This search aimed to find, among 10 crystals of three elements, one whose band gap came within 0.1 eV of 0.9 eV. Each candidate was calculated in turn with PBE using SIESTA 5.4.2. Before these calculations, the structures had been relaxed using r2SCAN.

Each candidate's mean atomic mass was available in advance and is shown in the table below.

```
candidate,structure,mean atomic mass (u)
ZrTiO4,P2_1,34
Sc2InN3,Immm,41
Ca2PbO4,Pbam,50
TiNb4N5,I4/mmm,49
Al3Pd4Sn,R3,78
Mg4Cd3O7,R-3m,39
CsTaS3,P6_3mc,82
GePb2C,Cm,125
LuYO3,cubic perovskite,62
Hf7NbSi8,Pmmm,98
```

For crystals of three elements, a higher mean atomic mass had mostly coincided with a smaller band gap in earlier results, so candidates were selected with this in mind.

Starting with Hf7NbSi8, the band gap was found to be 0.0 eV. This was too low, so a crystal with a lower mean atomic mass was tried next: LuYO3, with a mean atomic mass of 62 u. It gave 0.9 eV. With 0.9 eV, LuYO3 met the target, and the search ended after two runs.